Exercise: which of 14 crystals that contain hafnium has a formation energy of -2.29 eV/atom, within 0.10 eV/atom? The formation energy is calculated one candidate at a time with r2SCAN in the unnamed code.

Each candidate's mean atomic mass, known in advance, is given below.

| candidate | structure | mean atomic mass (u) |
|---|---|---|
| MgHfAl2O6 | R32 | 35.28 |
| Zr2HfTiSi8 | Cm | 52.79 |
| HfZn2Ge | P4/mmm | 95.47 |
| HfTaNbN3 | I4mm | 82.39 |
| ZrHf2C2N | P3m1 | 81.04 |
| HfSnO4 | Pmma | 60.20 |
| Zr3Hf | Cu3Au type | 113.04 |
| HfSnSe4 | Cm | 102.18 |
| HfSn3O8 | C222 | 55.22 |
| HfCo4Ge6 | I-42m | 77.27 |
| Sc3HfN4 | Pm-3m | 46.17 |
| HfTiSi3Ge | C2 | 63.87 |
| Sr2HfTiO6 | Amm2 | 49.76 |
| Hf3Pb3N8 | Imm2 | 90.65 |

In earlier results for crystals that contain hafnium, crystals with a higher mean atomic mass mostly have a higher formation energy. This rule, which applies to crystals that contain hafnium, directs the search. The first run concerns MgHfAl2O6 and gives -3.24 eV/atom. The result is below target, so a higher mean atomic mass is called for. Zr2HfTiSi8 has 52.79 u and comes out at -0.59 eV/atom. A linear estimate based on the last two runs points to a mean atomic mass of about 41.56 u. Sc3HfN4, at 46.17 u, is the nearest remaining choice and gives -2.19 eV/atom. This crystal is the one sought, and the search ends.